Among 15 crystals that contain sulfur, we look for one whose minimum direct gap comes to 1.6 eV, with a tolerance of 0.1 eV. We compute the minimum direct gap candidate by candidate, using r2SCAN in VASP 6.6.1. The crystal structures come from an earlier relaxation with PBEsol.

Before the search, we collect the known mean atomic mass of every candidate in a table.

<table>
<tr><th>candidate</th><th>mean atomic mass (u)</th></tr>
<tr><td>ZrSO (P2_13)</td><td>46</td></tr>
<tr><td>K2S2ClO4F (Pm)</td><td>26</td></tr>
<tr><td>MgAl2S4 (spinel)</td><td>30</td></tr>
<tr><td>MgS (P6_3mc)</td><td>28</td></tr>
<tr><td>Zn2SeS (P3m1)</td><td>60</td></tr>
<tr><td>ZnPb4Te3S2 (C2/m)</td><td>134</td></tr>
<tr><td>Cd3PbS4 (R3m)</td><td>84</td></tr>
<tr><td>Zn2SeS (P-4m2)</td><td>60</td></tr>
<tr><td>Cd3HgS4 (P-43m)</td><td>83</td></tr>
<tr><td>Zn2Cd5S7 (R3m)</td><td>66</td></tr>
<tr><td>CdSO4 (Pmn2_1)</td><td>35</td></tr>
<tr><td>NaNbS2 (P6_3/mmc)</td><td>45</td></tr>
<tr><td>MgSO4 (Cmcm)</td><td>20</td></tr>
<tr><td>TiSnS4 (Imma)</td><td>49</td></tr>
<tr><td>Ta3VS10 (Pm)</td><td>65</td></tr>
</table>

Among crystals that contain sulfur, a higher mean atomic mass mostly goes with a smaller minimum direct gap, according to earlier results. This guides which candidate I pick next.

The search opens with Zn2SeS (P3m1), which gives 2.0 eV.

To bring the result down, we look for a crystal with a higher mean atomic mass. Zn2Cd5S7, at 66 u, gives 1.7 eV.

That is close enough to 1.6 eV, and the search ends with this crystal.